## Finding the biaxial strain in the (001) plane that gives GeO2 (rutile) a chosen minimum direct gap

For GeO2 (rutile), the biaxial strain in the (001) plane is varied until the minimum direct gap reaches 2.83 eV within 0.03 eV, with each run calculated by G0W0@PBE in VASP. Before these calculations, the structures were relaxed with a different method, PBE. The choice is limited to -3, -1.5, 0, +1.5 and +3 %, because runs were possible only at these settings.

The search begins at 0 %, and the result there is 3.05 eV.

This is too high, and one run does not show which way to go, so a second run is made at +3 %. It gives 2.82 eV.

This is within the tolerance, so the search ended after two runs.